Here the search runs over 10 films with (11-20) faces that contain tellurium. The aim is an ionisation energy of 5.25 eV, within 0.05 eV, and each candidate is calculated separately with HSE06@PBE in GPAW. The crystal structures had been relaxed beforehand with another method, PBE. For each candidate, the band gap is already known from previous calculations, and the table below gathers them.

| candidate | crystal structure | film | band gap (eV) |
|---|---|---|---|
| Zn2CdTe3(11-20) | P3m1 | 6.7 Å | 2.347 |
| GeSn2Te2Se(11-20) | P3m1 | 6.5 Å | 0.900 |
| Zn6Cd2TeS7(11-20) | – | 8 Å, Te at the surface | 3.198 |
| Cd2TeS(11-20) | – | 8 Å, Te at the surface | 2.555 |
| Al2TeC(11-20) | R3m | 5.5 Å | 0.904 |
| NaBiTe2(11-20) | R-3m | 9.0 Å | 1.753 |
| Zn2TeSe(11-20) | P3m1 | 6.3 Å | 2.842 |
| ZnCdTe2(11-20) | R3m | 9.0 Å | 2.202 |
| CdPbTeSe(11-20) | R3m | 4.4 Å | 2.694 |
| Cd3TeSe2(11-20) | P3m1 | 6.7 Å | 2.101 |

Earlier results for films with (11-20) faces that contain tellurium show that those with a larger band gap mostly have a higher ionisation energy. This guides the choice of the next candidate. The first candidate is Cd2TeS(11-20), whose ionisation energy comes out as 6.22 eV. The result lies above the target. We therefore turn to a crystal with a smaller band gap, namely Al2TeC(11-20) (0.904 eV), and obtain 4.83 eV. The value falls short, so we pick Cd3TeSe2(11-20), whose band gap is larger at 2.101 eV. It yields 6.03 eV. Since the value is too high, the next candidate is NaBiTe2(11-20), with a smaller band gap of 1.753 eV. Its result is 5.26 eV. With this, the crystal that matches the target of 5.25 eV has been found.